### Search among crystals that contain phosphorus for a given estimated Vickers hardness

Calculations with PBE in GPAW 26.7.0, one candidate at a time, look for an estimated Vickers hardness of 6.5 GPa within 0.1 GPa among 8 crystals that contain phosphorus. Each candidate's mean nearest-neighbour distance is already known from earlier calculations:

| candidate | structure | mean nearest-neighbour distance (Å) |
|---|---|---|
| Ga2BP3 | P3m1 | 2.1862 |
| AlIn2As2P | P3m1 | 2.5345 |
| GaP | zinc blende | 2.4005 |
| GaB3P4 | P-43m | 2.0642 |
| Al4AsP3 | P-43m | 2.4033 |
| Al5AsP4 | I-4 | 2.3956 |
| Al3As2P | Imm2 | 2.4213 |
| AlP | wurtzite | 2.3840 |

In earlier results for crystals that contain phosphorus, mean nearest-neighbour distances and estimated Vickers hardnesses mostly move in opposite directions: a larger mean nearest-neighbour distance usually means a lower estimated Vickers hardness. This guides the choice.

For GaP, the first candidate, estimated Vickers hardness is 7.4 GPa. The result is too high, which points to a larger mean nearest-neighbour distance. The next candidate is therefore Al3As2P, with a mean nearest-neighbour distance of 2.4213 Å, and it gives 6.3 GPa. Since the result falls short, the next pick has a smaller mean nearest-neighbour distance: Al4AsP3 at 2.4033 Å, yielding 6.8 GPa. No match found. The wanted crystal should have a mean nearest-neighbour distance from 2.4033 Å to 2.4213 Å, and none of the remaining candidates lies there. The nearest result was that of Al3As2P, 6.3 GPa.